Here we search among crystals. There are 12 crystals that contain silicon to choose from. We want a band gap of 1.32 eV (within 0.20 eV). Each calculation uses VASP with r2SCAN and covers one candidate. Before these calculations, each structure was relaxed with PBEsol.

We already know the mean atomic mass for every candidate. Here it is:

```
candidate,structure,mean atomic mass (u)
TiSiO4,P2/c,23
TiNbSi4,Pmma,42
NbSi6Ge2C5,R3m,33
Si3SnO8,Pmmm,28
BeAg2SiO4,Pc,40
ZnSiO3,Ibam,28
SiGeN2O,Cm,29
Si7Ge5,P3m1,47
Hf2Si3Ge,C2,86
TiSiGe,Fdd2,50
HfSi5Ge3C3,Pm,48
TiSi3O8,R3m,22
```

For crystals that contain silicon, past results show a trend. When the mean atomic mass is higher, the band gap is mostly smaller. We let this guide the search.

1. The first candidate is TiSi3O8. Its band gap comes out at 4.73 eV.
2. Too high, so the next pick has a higher mean atomic mass. That is TiSiGe, at 50 u, and it comes out at 0.00 eV.
3. From a straight line through the last two results, we expect the target near a mean atomic mass of 42 u. Among those left, TiNbSi4 is nearest, with 42 u. There we get 0.00 eV.
4. With the result below the target, the search moved to SiGeN2O, whose mean atomic mass is lower at 29 u, and obtained 4.34 eV.
5. Fit a straight line to the last two points. The target falls at a mean atomic mass of roughly 38 u. We pick BeAg2SiO4 (40 u), the nearest one left. We get 1.46 eV.

We have found the crystal we were looking for. The search is over.